## Biaxial strain in the (001) plane as a control parameter for the density of CsAs4F13 (I-4)

For CsAs4F13 (I-4), the biaxial strain in the (001) plane is sought at which the density comes to 3.85 g/cm³, with a tolerance of 0.01 g/cm³. Each run is a PBEsol calculation in GPAW. Calculations are available only at -3, -2, -1 and 0 %.

At 0 %, the starting point, the value is 3.77 g/cm³. It is known that stretching a crystal usually lowers its density. Given a result that is too low, the search continued with -1 %, which gave 3.81 g/cm³. A straight line through the previous two results crosses the target at about -2.0 %. Taking the nearest available setting, -2 %, yields 3.85 g/cm³. This meets the target 3.85 g/cm³ within the tolerance, and no further run is needed.